For Ga2Cu2Se3S (C2), the pressure was sought at which the volume per atom equals 20.350 Å³, within 0.050 Å³. The answer was obtained from PBEsol calculations in the unnamed plane-wave code. No runs can be made at settings other than 0, 1, 2, 3 and 4 GPa.

A first run was made at 0 GPa and gave 20.616 Å³. It is known that pressure lowers the volume per atom. With the current value too high, the search was therefore moved to 2 GPa, where 20.106 Å³ was found. A linear estimate from the last two runs puts the target at about 1.0 GPa, so the nearest setting available, 1 GPa, was used next. It gave 20.350 Å³. The target of 20.350 Å³ is met within the tolerance, so no further runs were needed.

The table below gives every run mentioned above, in the sequence in which it was carried out.

```
pressure (GPa)  volume per atom (Å³)
0                             20.616
2                             20.106
1                             20.350
```